Which of the 13 crystals that contain gallium reaches a band gap of 2.34 eV, within 0.09 eV? We answer this by calculating candidates one at a time with mTASK in VASP 6.6.1. Before these calculations, the structures had already been relaxed with r2SCAN. For each candidate we already know the mean atomic mass, as shown below.

| candidate | mean atomic mass (u) |
|---|---|
| GaCu2AgSe4 (I-42m) | 77.6 |
| GaSb (wurtzite) | 95.7 |
| Ga2In3As5 (Imm2) | 85.9 |
| GaSb (R-3m) | 95.7 |
| Al3Ga2As5 (I-4m2) | 59.5 |
| Zn2GaAgSe4 (I-42m) | 78.0 |
| Ga6SbAs4P (P3m1) | 72.6 |
| GaInO3 (R32) | 46.5 |
| GaIn3Sb4 (Pmm2) | 112.7 |
| Ga4Bi3Sb (P-43m) | 128.4 |
| GaInCu2Se4 (I-4) | 78.4 |
| Ga2BiSb (P-4m2) | 117.5 |
| GaBi (zinc blende) | 139.4 |

A useful guide comes from earlier results for crystals that contain gallium: where the mean atomic mass is higher, the band gap is mostly smaller.

A first run for Ga6SbAs4P yields 0.45 eV.

The result is below the target, which points to a crystal with a lower mean atomic mass. Next is GaInO3 (46.5 u), giving 3.33 eV.

A straight line through the last two results puts the target at a mean atomic mass of about 55.5 u. Of the remaining candidates, Al3Ga2As5 (59.5 u) comes nearest, and it gives 2.35 eV.

That matches the target of 2.34 eV within the tolerance, and the search ends after three runs.